Finding a wanted elastic constant C12 among crystals that contain silver

We search 12 crystals that contain silver for an elastic constant C12 of 47 GPa, within 5 GPa. Each candidate is calculated in turn with PBEsol in SIESTA 5.4.2.

Earlier calculations give the formation energy for each candidate. These values are listed below.

\begin{tabular}{lrr}
\hline
candidate & structure & formation energy (eV/atom) \\
\hline
Mg2CdAg & Heusler & -0.1905 \\
Mg2AlAgSe4 & I-42m & -0.8965 \\
RbAg3IBrCl2 & P4/mmm & -0.7064 \\
TiAlAg & P3m1 & -0.0772 \\
LiAgO & P4/mmm & -0.9578 \\
AgAu3 & Cu3Au type & -0.0487 \\
NaAg3I4 & P-43m & -0.6202 \\
InNiCuAg & F-43m & 0.0724 \\
LiAg2 & P-3m1 & -0.1125 \\
AgAu2Sn & P4/mmm & -0.0838 \\
AgMoO3 & cubic perovskite & -1.5479 \\
NiCu2Ag & I-4m2 & 0.1625 \\
\hline
\end{tabular}

Earlier data on crystals that contain silver show a trend. A higher formation energy mostly comes with a higher elastic constant C12.

We start with InNiCuAg, which gives 142 GPa. The value is above the target, so we pick a lower formation energy. Mg2AlAgSe4 has -0.8965 eV/atom and gives 50 GPa. This crystal is the one that was looked for.